Calculations with PBEsol in the unnamed code were used to find the pressure at which the change in volume per atom of Ni3Cu3Sn2 (R-3m) came to -1.55 %, to within 0.20 %. Runs were available for 2.5, 5, 7.5 and 10 GPa, and only for these.

A first run was made at 10 GPa. It gave -5.29 %. Next came 7.5 GPa, which gave -4.11 %. It was chosen because the first run, made at an extreme setting, had given a value that was too low, leaving settings on one side only. A linear estimate from the last two runs put the target at about 2.1 GPa. The run was made at 2.5 GPa, the closest setting available, and gave -1.48 %. The result lay within the tolerance of the target, so no further runs were made.